Which of 10 crystals of space group F-43m that contain tin has a Fermi velocity of 2.99 ×10⁵ m/s, within 0.30 ×10⁵ m/s? Fermi velocity is calculated one candidate at a time with PBEsol in the unnamed plane-wave code.

From earlier calculations, the candidates have the following mean nearest-neighbour distances.

\begin{tabular}{lr}
\hline
candidate & mean nearest-neighbour distance (Å) \\
\hline
Cu2AgSn & 2.721 \\
Fe2NiSn & 2.567 \\
Fe2IrSn & 2.637 \\
LiCdAuSn & 2.899 \\
Fe2CoSn & 2.550 \\
Fe2RuSn & 2.620 \\
LiInAuSn & 2.960 \\
LiScAuSn & 2.865 \\
LiZnAuSn & 2.814 \\
Fe2PtSn & 2.665 \\
\hline
\end{tabular}

Earlier results for crystals of space group F-43m that contain tin show that those with a larger mean nearest-neighbour distance mostly have a higher Fermi velocity. This guides the choice.

1. The first candidate, Fe2IrSn, gives 3.72 ×10⁵ m/s.
2. This is too high, so a crystal with a smaller mean nearest-neighbour distance is taken next: Fe2RuSn, whose mean nearest-neighbour distance is 2.620 Å. It gives 3.09 ×10⁵ m/s.

It is within tolerance, so this is the crystal sought.